The aim is to find the shear strain between [1-100] and [11-20] at which the minimum direct gap of GaAgO2 (R-3m) comes to 3.489 eV, within 0.006 eV, using HSE06 calculations in VASP 6.6.1. The crystal structures had been relaxed with PBEsol before these calculations. The accessible settings are limited to 0, +2.25, +4.5 and +6.75 %, and no intermediate values can be run.

At +6.75 %, the first run gives 3.381 eV.

With the first run at the end of the available range and its result too low, all remaining candidates lie on one side. +2.25 % is tried next and gives 3.457 eV.

Next, a linear estimate through the last two runs gives about +0.4 %, so the run is made at 0 %, the nearest available. It gives 3.493 eV.

The search is complete, since this value is within the tolerance.